### Finding the strain along [11-20] under uniaxial stress that gives SiC (wurtzite) a chosen volume per atom

Using SevenNet-l3i5 in SevenNet, we search for the strain along [11-20] under uniaxial stress at which the volume per atom of SiC (wurtzite) comes to 10.42 Å³, allowing a deviation of 0.01 Å³. The setting must come from the list -1.5, -1, -0.5 and 0 %, as these are the only values at which a run is possible.

The first run, at 0 %, gives 10.50 Å³.

So far the value is too high. Given that stretching a crystal usually gives it more volume, the search turns to −1 %, where the calculation yields 10.45 Å³.

Drawing a straight line through the last two results, we expect the target at about −1.60 %. The nearest setting we can use is −1.5 %, which yields 10.42 Å³.

This lies within the tolerance, and the search ends after three runs.